## Finding a crystal with a given minimum direct gap among films with (11-20) faces

Which of 11 films with (11-20) faces has a minimum direct gap of 2.000 eV, within 0.070 eV? We calculated the minimum direct gap one candidate at a time with PBE in SIESTA 5.4.2. The mean nearest-neighbour distance of every candidate is available from earlier calculations and is collected here.

```
candidate        crystal structure                    film  mean nearest-neighbour distance (Å)
YScO3(11-20)                  P3m1                   5.3 Å                               2.0490
CdS(11-20)                wurtzite                   6.3 Å                               2.5149
Pb2SeS(11-20)                 R-3m                   8.6 Å                               2.8270
AlGaSbAs(11-20)               P3m1                   8.5 Å                               2.5362
GaInAsN(11-20)                P3m1                   3.8 Å                               2.0749
LiCuS(11-20)              P6_3/mmc                   3.9 Å                               2.2326
CdZnS2(11-20)                  R3m                  11.8 Å                               2.3945
MgZnHgS3(11-20)               P3m1                   7.9 Å                               2.4043
MgSnAs2(11-20)                 R3m                   8.7 Å                               2.6068
BaAg2S2(11-20)               P-3m1                   4.4 Å                               2.6195
CsRbO(11-20)                     –  8 Å, Rb at the surface                               2.5880
```

In earlier results for films with (11-20) faces, the minimum direct gap was mostly smaller where the mean nearest-neighbour distance was larger. The search uses this as a guide.

The first candidate is AlGaSbAs(11-20), whose minimum direct gap comes out as 1.178 eV. The value is below the target, and the next candidate therefore has a smaller mean nearest-neighbour distance. For LiCuS(11-20), with 2.2326 Å, the result is 2.604 eV. A straight line through the last two results puts the target at a mean nearest-neighbour distance of about 2.3612 Å. Of the remaining candidates, CdZnS2(11-20) (2.3945 Å) comes nearest, and it gives 1.978 eV. This lies within the tolerance around the target of 2.000 eV, so this crystal is the one sought, found after three runs.